The problem is to find which of 15 crystals of space group Fm-3m has an electronic permittivity of 4.653, within 0.200. The electronic permittivity is calculated with PBEsol in the unnamed code, for one candidate at a time. Earlier calculations provide the minimum direct gap for every candidate. These values are collected below.

```
candidate,minimum direct gap (eV)
TiSnPb2O6,2.575
Cs2SeBr6,2.054
Ba2HfTiO6,2.487
Rb2SnCl6,2.439
LiRePb2O6,1.508
K2TaSbO6,2.673
Sr2HfGeO6,4.565
K2NaAlF6,7.032
Ba2ZnMoO6,2.403
Ba2ZnWO6,3.150
K2SiF6,7.460
BaSrTi2O6,1.833
In2SiF6,3.675
Cs2TeI6,1.524
Cs2ZrBr6,2.742
```

The choice is guided by a tendency seen in earlier results for crystals of space group Fm-3m: a larger minimum direct gap mostly goes with a lower electronic permittivity. For TiSnPb2O6, the first candidate, the electronic permittivity is found to be 7.190. This is too high, so a crystal with a larger minimum direct gap is taken next: Sr2HfGeO6, with a minimum direct gap of 4.565 eV. It gives 4.373. A linear estimate from the last two results places the target near a minimum direct gap of 4.367 eV. The closest remaining candidate is In2SiF6, with 3.675 eV. It yields 2.986. Contrary to the guide, the value for In2SiF6 departs from the target. The minimum direct gap does not account for everything, and the search is continued. Since the value is too low, the next candidate should have a smaller minimum direct gap. We choose K2TaSbO6 (2.673 eV), which gives 4.590. This meets the requirement, and the search is complete after four runs.